# Determination of the pressure yielding a specified volume per atom for In2B3As2N3 (R3m)

For In2B3As2N3 (R3m), the pressure that brings the volume per atom to 12.21 Å³ within 0.03 Å³ was sought through calculations with r2SCAN+rVV10 in the unnamed code. Calculations can be performed only at the following settings: 0, 1.5, 3, 4.5 and 6 GPa.

The calculation at 0 GPa, the first of the series, gave 12.88 Å³. Because pressure lowers the volume per atom, a value that is too high indicates on which side the next setting should lie. Accordingly, 3 GPa was tried, with a result of 12.46 Å³. A straight line through the last two runs reaches the target at about 4.8 GPa. The nearest available setting, 4.5 GPa, gave 12.28 Å³. The direction proved correct but the step too small, and a further run at 6 GPa gave 12.12 Å³. The search ended without a suitable setting. The target of 12.21 Å³ lies between the results for the neighbouring settings 4.5 GPa and 6 GPa, but neither is within the tolerance. The closer of the two is 4.5 GPa, with 12.28 Å³, and a straight line between the two results reaches the target at about 5.2 GPa.